In this exercise we ask at which share of S replaced by Se the formation energy of TaCu3S4 (P-43m) reaches −0.677 eV/atom, within 0.007 eV/atom. We answer the question with r2SCAN calculations in GPAW. The set of possible settings is fixed: runs can be made at 0, 25, 50, 75 and 100 %, but not at any other value.

A first run at 75 % gives a value of −0.641 eV/atom. Because the result is too high and a single run says nothing about the direction, we add a run at 50 %. The result is −0.677 eV/atom. This lies within the tolerance of the target, so the search ends here.